I want to find the biaxial strain in the (0001) plane at which Si2GeC (P6_3mc) has a volume per atom of 16.465 Å³, within 0.080 Å³. For this I use PBE in the unnamed code. My calculations are limited to the following settings: 0, +1.5, +3 and +4.5 %.

I begin at 0 %, which gives 15.495 Å³. So far the result is too low, and I know that stretching a crystal usually gives it more volume. That points me to +3 %. It gives 16.275 Å³. I have not gone far enough yet, although the direction is right. At +4.5 % I get 16.690 Å³. Between +3 % and +4.5 % there is no further setting to try, and the target 16.465 Å³ lies between their results. Neither result is within the tolerance. I take +3 % as the closest, giving 16.275 Å³, and estimate by a straight line that +3.7 % would hit the target.